**Value of strain along [001] under uniaxial stress giving a required volume per atom for Si (diamond)**

Sought: the strain along [001] under uniaxial stress at which Si (diamond) has a volume per atom of 20.297 Å³, within 0.020 Å³. Calculated with PBE in Quantum ESPRESSO 7.5. Calculations can be run at -1.6, -0.8, 0, +0.8 and +1.6 % only.

The search starts at -0.8 %, with a result of 20.359 Å³. The value so far is too high. Since stretching a crystal usually gives it more volume, the next run uses -1.6 %, which gives 20.286 Å³. That is close enough to the target, so the search stops here.